# The biaxial strain in the (100) plane required for a target minimum direct gap of WMoS4 (Cm)

The task is to find the biaxial strain in the (100) plane at which WMoS4 (Cm) has a minimum direct gap of 1.588 eV, within 0.010 eV, using r2SCAN+D3(BJ) in VASP. Calculations are available only at the following settings: -3.6, -2.4, -1.2 and 0 %.

At 0 %, the first run yields 1.377 eV. Because the first setting lay at the limit of the range and the value came out too low, only one side is left to search. The run at −2.4 % gives 1.524 eV. The last two runs, joined by a straight line, meet the target at about −3.4 %. The run at −3.6 %, the nearest available, gives 1.581 eV. The target of 1.588 eV is thus met within the tolerance, and the search stops here.